We sought the biaxial strain in the (0001) plane at which the in-plane stress of GaInTeSe (R3m) reached -2.17 GPa to within 0.20 GPa, using RPBE+D3 calculations in GPAW. Only the settings -2.4, -1.2, +1.2 and +2.4 % were accessible to the calculations.

We started at +2.4 %, which gave 1.66 GPa. The result so far was too high. It is known that more stretching needs more tensile stress, so -1.2 % was chosen next and gave -0.98 GPa. From a straight line through the last two points, the target lay at about -2.8 %. The run at -2.4 %, the nearest setting, gave -2.06 GPa. The value was within the tolerance, which ended the search.